## Lattice parameter b of Zr2Hf2SeS7 (Cm) as a function of pressure

Which pressure gives Zr2Hf2SeS7 (Cm) a lattice parameter b of 6.966 Å, to within 0.020 Å? Calculations with PBEsol in Quantum ESPRESSO 7.5 are used to find out. Consider only 0, 2, 4 and 8 GPa, since runs at any other setting are not possible here.

The first run, at 0 GPa, gives 7.335 Å. The current result is too high. It is known that pressure usually shortens the lattice parameters. The search therefore moves to 2 GPa, which gives 7.226 Å.

A linear estimate based on the last two runs gives about 6.8 GPa. At 8 GPa, the nearest available setting, the result is 6.976 Å. Since this agrees with the target 6.966 Å within the tolerance, the search stops here.